### The band gap of BN (single layer) as a function of share of B replaced by Al

This brief looks for the share of B replaced by Al at which BN (single layer) has a band gap of 5.1 eV, to within 0.1 eV. The calculations use HSE06 and are run with VASP. The crystal structures had been relaxed with PBEsol before these calculations. For reference, the available settings are 0, 25, 50, 75 and 100 %, and no others.

The search starts at 100 %, with a result of 4.0 eV. Since the first run already used the outermost setting and fell short, only one side of the range is left to try. With 50 %, the value comes out at 4.5 eV. That was a step in the right direction, though too short. At 25 %, further along, the result is 5.1 eV. That is close enough to the target of 5.1 eV, and the search stops here.